The aim was a mean nearest-neighbour distance of 2.5997 Å for CsSrH3 (cubic perovskite), within 0.0008 Å, by varying the strain along [001] under uniaxial stress. Calculations used PBEsol in Quantum ESPRESSO. Only -1, 0, +1 and +2 % are available as settings for the runs.

The run at 0 % gives 2.5970 Å. It is known that stretching a crystal usually moves its atoms apart. The result so far was too low, so the next setting was +2 %. This gave 2.6012 Å.

A straight line through the last two runs reaches the target at about +1.3 %. The nearest available setting is +1 %, which gives 2.5991 Å. With 2.5991 Å at +1 %, the target is met after three runs.